At which pressure does the lattice parameter a of MgGeO2 (Amm2) come to 2.969 Å, within 0.006 Å? This question is addressed by PET-OMat-S calculations performed with UPET. The search is restricted to the discrete settings 0, 5, 10 and 15 GPa.

Starting at 0 GPa, we obtain 3.045 Å. The result to date is too high. It is established that pressure usually shortens the lattice parameters, so the search continues with 10 GPa, for which a value of 2.966 Å is obtained. Agreement with 2.969 Å is thus achieved within the tolerance, concluding the search after two runs. Interpolation indicates that exactly 2.969 Å corresponds to roughly 9.62 GPa.